# Finding the pressure that gives La2ScTiO6 (P4/mmm) a chosen lattice parameter c

Our goal is a lattice parameter c of 4.009 Å for La2ScTiO6 (P4/mmm), within 0.002 Å, and the setting we can change is the pressure. We find it by running PBE calculations in VASP. The settings available to us are limited to 0, 1.5, 3, 4.5 and 6 GPa, so the search has to stay within these values.

As a starting point we choose 0 GPa, and the calculation gives 4.021 Å.
The value so far is too high. We know that pressure usually shortens the lattice parameters, so the next setting should lie on the side this points to. We try 1.5 GPa, which gives 4.009 Å.
This is close enough to the target of 4.009 Å, so the search ends after two runs.